Search for the strain along [0001] under uniaxial stress at which AlGaIn2O6 (P-6m2) reaches a target volume per atom

The volume per atom of AlGaIn2O6 (P-6m2) is to reach 11.68 Å³, within 0.01 Å³, by choice of the strain along [0001] under uniaxial stress. Runs use PBE in Quantum ESPRESSO 7.5. Runs are possible only at the following settings: -1.6, -0.8, 0, +0.8 and +1.6 %.

A first run at +0.8 % yields 11.64 Å³.

So far the result is too low, and because stretching a crystal usually gives it more volume, the search moves to +1.6 %: 11.68 Å³.

This is within the tolerance. The search is complete after two runs.